Finding the pressure that gives As2Se3 (C2/m) a wanted minimum direct gap

We want to find the pressure at which the minimum direct gap of As2Se3 (C2/m) reaches 1.46 eV, within 0.01 eV. To answer this, we run calculations with B3LYP in VASP. For the geometry, we rely on a prior relaxation with HSE06+D3. We can only run the calculations at 0, 1.5, 3 and 4.5 GPa.

The first run, at 0 GPa, gives 1.50 eV.

I start at one end of the range, and the result is too high. This leaves settings on one side only. With 1.5 GPa, the value becomes 1.46 eV.

Since the value is within the tolerance, the search ends.